The question was which share of Ni replaced by Co gave In4Ni6AgPd (Pmm2) a density of 8.395 g/cm³, within 0.008 g/cm³. It was answered with calculations using SevenNet-0 in SevenNet 0.13.0. Calculations could be carried out only at 0, 16.7, 50, 83.3 and 100 %.

The search began at 50 %, which gave 8.435 g/cm³.

The result was too high. With only one point, the direction was unknown, so 16.7 % was tried next, and it gave 8.514 g/cm³.

The previous step moved away from the target, so the search turned to 83.3 %, on the other side. This gave 8.412 g/cm³.

A straight line through the last two runs reached the target at about 94 %. The nearest setting available was 100 %, which gave 8.372 g/cm³.

The target of 8.395 g/cm³ fell between the results of 83.3 % and 100 %, two neighbouring settings, and neither result was within the tolerance. The search therefore ended without a match. Of the two, 83.3 % came closest, with 8.412 g/cm³. Interpolating linearly between the two results gave an estimate of about 90 % for the target.